The question was which of 13 crystals that contain silver had a mean nearest-neighbour distance of 2.8167 Å, within 0.0300 Å. We calculated the mean nearest-neighbour distance one candidate at a time, with PET-MAD-S 1.6 in UPET.

Each candidate came with a known mean atomic mass, shown below.

```
candidate	structure	mean atomic mass (u)
ScAg3Cl4F2	I4/mmm	54.84
LiCdAg2	Heusler	83.77
Rb2InAgBr6	Fm-3m	87.30
Ag3Sn	Cu3Au type	110.58
AlCd2AgSe4	I-42m	84.44
In4CuAg	I422	105.12
BaAgO2	P4/mmm	69.30
AlAgS2	R3m	49.74
AlAg	C2/m	67.43
YAg2Te2F	Cmmm	96.47
GaInAg2O4	P-3m1	58.03
Sc2AgSnN4	P-6m2	46.56
Ag2Te	P2_1/c	114.45
```

Earlier results for crystals that contain silver showed a pattern. Those with a higher mean atomic mass mostly had a larger mean nearest-neighbour distance. This guided the choice. First came AlAgS2. Its mean nearest-neighbour distance was 2.4099 Å. Below the target. A crystal with a higher mean atomic mass was needed. We took LiCdAg2 (83.77 u), which gave 2.8313 Å. That result lay within the tolerance. This was the crystal looked for, found after two runs.